Candidates from crystals that contain germanium for a required density

Using SevenNet-l3i5 in SevenNet 0.13.0, calculate the density of 12 crystals that contain germanium one by one until one comes to 6.911 g/cm³ within 0.200 g/cm³. The mean atomic mass of each candidate is already known:

```json
[
  {"candidate": "Ge9Sn2C", "structure": "Cm", "mean atomic mass (u)": 75.26},
  {"candidate": "Ge2SnPb", "structure": "Pmn2_1", "mean atomic mass (u)": 117.79},
  {"candidate": "NiPd2IrGe2", "structure": "P-4m2", "mean atomic mass (u)": 101.50},
  {"candidate": "ZrHfGe2O8", "structure": "Cm", "mean atomic mass (u)": 45.25},
  {"candidate": "Ge3PbO8", "structure": "Immm", "mean atomic mass (u)": 46.09},
  {"candidate": "Mg2GeSnO6", "structure": "R3", "mean atomic mass (u)": 33.59},
  {"candidate": "Ti2Ni2SiGe", "structure": "Pmn2_1", "mean atomic mass (u)": 52.31},
  {"candidate": "CdAg2Ge", "structure": "Heusler", "mean atomic mass (u)": 100.19},
  {"candidate": "NiPt5Si2Ge2", "structure": "Cm", "mean atomic mass (u)": 123.55},
  {"candidate": "CaGaGeH", "structure": "P3m1", "mean atomic mass (u)": 45.86},
  {"candidate": "CoPtSiGe", "structure": "Pm", "mean atomic mass (u)": 88.68},
  {"candidate": "ZrSiGe2O8", "structure": "Pmmm", "mean atomic mass (u)": 32.71}
]
```

In earlier results for crystals that contain germanium, a higher density was mostly found together with a higher mean atomic mass. This steers the choice.

The first crystal calculated is CoPtSiGe, giving 10.385 g/cm³.

Result above target. Next candidate Ge3PbO8, whose mean atomic mass of 46.09 u is lower. It gives 6.983 g/cm³.

This crystal meets the target of 6.911 g/cm³. Search ended after two runs.